Which of 10 crystals that contain aluminium has a mean nearest-neighbour distance of 2.5996 Å, within 0.0400 Å? The mean nearest-neighbour distance is calculated with PET-OMat-S in UPET 0.3.1, one candidate at a time.

We already know the mean atomic mass of each candidate. The values are these:

```json
[
  {"candidate": "AlBSbN", "structure": "R3m", "mean atomic mass (u)": 43.4},
  {"candidate": "Al2BiAs", "structure": "R3m", "mean atomic mass (u)": 84.5},
  {"candidate": "Al6As5P", "structure": "Cm", "mean atomic mass (u)": 47.3},
  {"candidate": "Ti3TaAl8", "structure": "Imm2", "mean atomic mass (u)": 45.0},
  {"candidate": "LuAl2GaO6", "structure": "Cm", "mean atomic mass (u)": 39.5},
  {"candidate": "AlPb", "structure": "R-3m", "mean atomic mass (u)": 117.1},
  {"candidate": "Al9Ru2", "structure": "P2_1/c", "mean atomic mass (u)": 40.5},
  {"candidate": "Al3CoNiCu", "structure": "Cmcm", "mean atomic mass (u)": 43.7},
  {"candidate": "Al3NiCuIr", "structure": "P4mm", "mean atomic mass (u)": 65.9},
  {"candidate": "TaAlPt", "structure": "half-Heusler", "mean atomic mass (u)": 134.3}
]
```

Among crystals that contain aluminium, a higher mean atomic mass mostly goes with a larger mean nearest-neighbour distance, according to earlier results. We use this to choose the next candidate.

Our first choice is AlBSbN, and its mean nearest-neighbour distance is 1.8540 Å. To bring the value up, we pick a crystal whose mean atomic mass is higher: AlPb, at 117.1 u. The result is 3.2486 Å. A linear estimate based on the last two results points to a mean atomic mass of about 82.8 u. We take Al2BiAs, whose mean atomic mass of 84.5 u is closest among those left, and get 2.5660 Å. This crystal meets the target of 2.5996 Å within the tolerance, so it is the one we wanted.